**Finding the pressure that gives ZrHfTi2Si4 (Pmmm) a chosen density**

Using PBEsol in VASP, we search for the pressure at which the density of ZrHfTi2Si4 (Pmmm) comes to 6.3 g/cm³, allowing a deviation of 0.1 g/cm³. We can run the calculation only at 0, 3, 6 and 12 GPa.

We start the search at 3 GPa, which gives 6.5 g/cm³.

The value so far is too high. Since pressure raises the density, the next run moves to 0 GPa, which gives 6.3 g/cm³.

This lies within the tolerance, and the search ends after two runs.